Task: search 15 crystals that contain iridium for a volume per atom of 12.59 Å³ within 0.30 Å³, running PBE in VASP for one candidate at a time. The candidates, with their known mean atomic mass:

| candidate | structure | mean atomic mass (u) |
|---|---|---|
| Al7Ir3WMo | P312 | 87.1 |
| CeIrSi3 | I4mm | 83.3 |
| TiAlCoIr | P4mm | 81.5 |
| HfMnIr2B2 | P-62m | 106.6 |
| NiPt2IrSi4 | Pm | 94.2 |
| LiInIr4O8 | F-43m | 72.8 |
| CoIr3Si4 | Pm | 93.5 |
| ZrIr | CsCl type | 141.7 |
| Co10NiIr | P3m1 | 70.0 |
| CuAgIrMo | P3m1 | 114.9 |
| Pt2RhIrO8 | Pmmm | 67.8 |
| CoIr | NiAs type | 125.6 |
| IrTeSe | Pmn2_1 | 132.9 |
| Co2Ir | I4/mmm | 103.4 |
| Al2RhIr | P4/mmm | 87.3 |

For crystals that contain iridium, earlier results show that those with a higher mean atomic mass mostly have a larger volume per atom, so the choice follows mean atomic mass.

1. The first candidate is CoIr, with a volume per atom of 12.93 Å³.
2. Since the value is too high, CuAgIrMo follows, its mean atomic mass being lower at 114.9 u. It yields 15.19 Å³.
3. CuAgIrMo goes the wrong way, contrary to the rule of thumb. So mean atomic mass is not the whole story. We go on. To bring the value down, we choose a lower mean atomic mass. NiPt2IrSi4 has 94.2 u and gives 14.41 Å³.
4. This is too high, so a crystal with a lower mean atomic mass comes next: CeIrSi3, with a mean atomic mass of 83.3 u. It gives 17.63 Å³.
5. The value for CeIrSi3 is further off than before, against the rule of thumb. Mean atomic mass is not all that matters, and the search continues. To bring the value down, we choose a lower mean atomic mass. Pt2RhIrO8 has 67.8 u and gives 11.05 Å³.
6. Linear estimate from the last two results: a mean atomic mass of about 71.4 u. The closest remaining candidate is LiInIr4O8, at 72.8 u. It gives 12.61 Å³.

Its value matches 12.59 Å³ within the tolerance, so this is the crystal looked for.